This example shows how to search 12 crystals that contain titanium for a density of 4.169 g/cm³, to within 0.200 g/cm³, by calculating the density of one candidate at a time with rev-vdW-DF2 in CP2K.

For every candidate we already know the mean atomic mass, as shown in the following table.

<table>
<tr><th>candidate</th><th>structure</th><th>mean atomic mass (u)</th></tr>
<tr><td>Ti2Ta2Nb2C3</td><td>C2/m</td><td>75.50</td></tr>
<tr><td>TiNbW2Si4</td><td>Pmm2</td><td>77.60</td></tr>
<tr><td>TiTaSiGe</td><td>Pmmm</td><td>82.38</td></tr>
<tr><td>TiO2</td><td>I4_1/amd</td><td>26.62</td></tr>
<tr><td>Ti2PtMo</td><td>Heusler</td><td>96.69</td></tr>
<tr><td>Ti3InC</td><td>Pm-3m</td><td>54.09</td></tr>
<tr><td>TiSeS</td><td>P-3m1</td><td>52.97</td></tr>
<tr><td>TiW2MoSe8</td><td>Pmm2</td><td>95.27</td></tr>
<tr><td>TiSn2Se3S3</td><td>P3m1</td><td>68.71</td></tr>
<tr><td>TiMoS4</td><td>P-6m2</td><td>45.34</td></tr>
<tr><td>Ti2PtSe2S4</td><td>P-3m1</td><td>64.11</td></tr>
<tr><td>ZrTiGe2</td><td>R-3m</td><td>71.09</td></tr>
</table>

We can use earlier results for crystals that contain titanium here: those with a higher mean atomic mass mostly have a higher density, so this guides the choice. The first candidate is TiO2. Its density comes out as 3.828 g/cm³. We are below the target, so we go to TiMoS4, whose mean atomic mass is higher at 45.34 u. This gives 4.110 g/cm³. This is within the tolerance, so this crystal is the one we were looking for.